## Screening crystals that contain selenium by mean nearest-neighbour distance

Candidates: 12 crystals that contain selenium. Target mean nearest-neighbour distance: 2.66 Å, within 0.03 Å. Method: PBEsol in Quantum ESPRESSO, one candidate at a time. The mean atomic mass of all candidates is already at hand:

```
candidate    structure  mean atomic mass (u)
Pb5Se4S            R3m                138.39
VSeO              Cmmm                 48.64
Mg3SeS2          I-4m2                 36.00
KGaSeO            Pmm2                 50.95
AlInSe3           R-3c                 75.74
TiSe         NiAs type                 63.42
KLiNb2Se6          R32                 70.57
CdSe       zinc blende                 95.69
PbSe         rock salt                143.09
Hg5Se2S3          R-3m                125.71
Cd2TeSe           P3m1                107.85
TlBiSe2           R-3m                142.83
```

Earlier results cover crystals that contain selenium. In these, the mean nearest-neighbour distance is mostly larger where the mean atomic mass is higher. The search uses this as a guide. Candidate one is AlInSe3. Result: 2.55 Å. Too low. CdSe, with a higher mean atomic mass of 95.69 u, comes next. It yields 2.64 Å. CdSe gives 2.64 Å. This meets the target, after two runs.